Ga4AsP3 (Cm): finding the strain along [010] under uniaxial stress that gives a target volume per atom

At which strain along [010] under uniaxial stress does the volume per atom of Ga4AsP3 (Cm) come to 21.91 Å³, within 0.04 Å³? This is determined here by calculations with PBE, carried out in VASP. Only the settings -3, -1.5, 0, +1.5 and +3 % were available for the runs.

The search begins at 0 %, with a result of 21.52 Å³. At this point the result is too low. It is known that stretching a crystal usually gives it more volume. This points the search toward +1.5 %, where the value is 21.71 Å³. A linear estimate from the last two results places the target near +3.1 %, so the next run is at +3 %, the closest available setting. It yields 21.89 Å³. The value is close enough to the target, and the search ends after three runs.

The following table gathers every run from the preceding description, in chronological order.

\begin{tabular}{lr}
\hline
strain (\%) & volume per atom (Å³) \\
\hline
0 & 21.52 \\
1.5 & 21.71 \\
3 & 21.89 \\
\hline
\end{tabular}